Finding the biaxial strain in the (110) plane that gives TiC (rock salt) the wanted mean nearest-neighbour distance

For TiC (rock salt), the task is to tune the biaxial strain in the (110) plane until the mean nearest-neighbour distance is 2.172 Å to within 0.001 Å. The calculations were done with r2SCAN in the unnamed plane-wave code. Runs are limited to -0.8, 0, +0.8 and +1.6 %, and no other settings are available.

The first run, at 0 %, gives 2.164 Å. The current value is too low, and stretching a crystal usually moves its atoms apart. That makes +0.8 % the sensible next step. It gave 2.168 Å.

A straight-line fit to the last two runs points to about +1.60 %. The nearest setting is +1.6 %, with a result of 2.172 Å. That's within the tolerance, so the search is done.

Here are all the runs described above, in the order I ran them:

```
strain (%)	mean nearest-neighbour distance (Å)
0	2.164
0.8	2.168
1.6	2.172
```